For WMoSe4 (P-6m2), the volume per atom depends on strain along [0001] under uniaxial stress. The aim is a value of 19.68 Å³, within 0.02 Å³. The calculations are done with PBE+D3(BJ) in VASP. The settings at which a calculation may be performed are restricted to -2.25, -1.5, -0.75 and 0 %.

Start at 0 %. The result is 19.80 Å³. So far the result was too high. It is known that stretching a crystal usually gives it more volume. That pointed to -0.75 % as the next setting. The run gave 19.67 Å³. This result is within the tolerance. In total the search used two runs. For exactly 19.68 Å³, interpolation between the runs gives about -0.692 %.